The task is to identify which of 11 crystals that contain palladium has a Debye temperature within 6 K of 428 K, calculating the Debye temperature with MEAM in LAMMPS 22 Jul 2025 for one candidate at a time.

The mean atomic mass of each candidate is known in advance:

```
candidate,mean atomic mass (u)
Ni3Pd2 (C2/m),77.8
CuPd3 (Cu3Au type),95.7
Co4Pd (I4/mmm),68.4
NiPd3 (Cu3Au type),94.5
FePd (P3m1),81.1
Ni6Pd (Immm),65.5
NiPd (P4mm),82.6
Ni2Pd (CdI2 type),74.6
Ni3Pd (Cmmm),70.6
Cu4Pd (I4/m),72.1
AlPd8 (I4/mmm),97.6
```

Earlier results for crystals that contain palladium show that those with a higher mean atomic mass mostly have a lower Debye temperature. This guides the choice of candidates. For AlPd8, the first candidate, the Debye temperature comes out at 278 K. Since the value is below the target, the next candidate has a lower mean atomic mass: Ni3Pd at 70.6 u, giving 410 K. A straight line through the last two results puts the target at a mean atomic mass of about 66.9 u. Of the remaining crystals, Ni6Pd comes nearest (65.5 u) and gives 432 K. This is the crystal the search was looking for.